We want the Fermi velocity of Y2C (R-3m) to be 2.42 ×10⁵ m/s, within 0.02 ×10⁵ m/s. The question is which strain along [0001] under uniaxial stress gives this. Calculations with r2SCAN in the unnamed code answer it. The allowed settings are -3, -1.5, 0, +1.5 and +3 %. We cannot run a calculation at any other setting.

The first setting is 0 %. The value there is 2.29 ×10⁵ m/s.

We are too low, but one run cannot show the way. The next run is at +1.5 %. It gives 2.35 ×10⁵ m/s.

Fit a straight line to the last two points. The target falls at about +3.2 %. So the next run is at +3 %. It gives 2.41 ×10⁵ m/s.

The target of 2.42 ×10⁵ m/s is reached within the tolerance. The search ends after three runs.